# Volume per atom of BaCaZr2O6 (P4/mmm) as a function of pressure

We look for the pressure that brings the volume per atom of BaCaZr2O6 (P4/mmm) to 14.38 Å³ (tolerance 0.03 Å³), calculating with rigid-ion Morse in LAMMPS. Settings available for runs: 0, 2, 4 and 8 GPa. Intermediate values are not covered.

The search begins at 8 GPa, with a result of 13.83 Å³. Pressure lowers the volume per atom. With the value so far too low, the search continues at 2 GPa, which yields 14.24 Å³.

A linear estimate from the last two points puts the target near 0.0 GPa. We run at 0 GPa, the closest setting, and get 14.39 Å³. That is close enough to the target of 14.38 Å³, and no further runs are needed.